# Search over biaxial strain in the (0001) plane for the volume per atom of Al5As4P (R3m)

Sought: the biaxial strain in the (0001) plane that gives Al5As4P (R3m) a volume per atom of 22.56 Å³ ± 0.03 Å³. Method: PBEsol. Program: VASP 6.6.1. Calculations are available only at -1, -0.5, 0, +0.5 and +1 %.

At 0 %, the calculation yields 22.41 Å³. The result is too low. The next setting, +0.5 %, was taken on the side indicated by the fact that stretching a crystal usually gives it more volume. It gave 22.57 Å³.

The deviation from the target 22.56 Å³ is within the tolerance, so the search stops here. Exactly 22.56 Å³ corresponds, by interpolation between the runs, to about +0.469 %.